The aim is to find the strain along [110] under uniaxial stress at which the volume per atom of Ca3SbN (Pm-3m) reaches 23.20 Å³, within 0.03 Å³. Calculations with PET-OMat-S in UPET are used. Results can be obtained for -2, -1, 0, +1 and +2 %, but not for intermediate or other settings.

A first run at 0 % gives 23.12 Å³.
As the value is too low and stretching a crystal usually gives it more volume, the next run uses +2 %. The result is 23.45 Å³.
The results at 0 % and +2 % bracket the target. A run at +1 %, between them, gives 23.29 Å³.
The target of 23.20 Å³ lies between the results for 0 % and +1 %, which are neighbouring settings, yet neither result is within tolerance. The search ends without a match. The nearest result, 23.12 Å³, comes from 0 %. Linear interpolation places the target at about +0.5 %.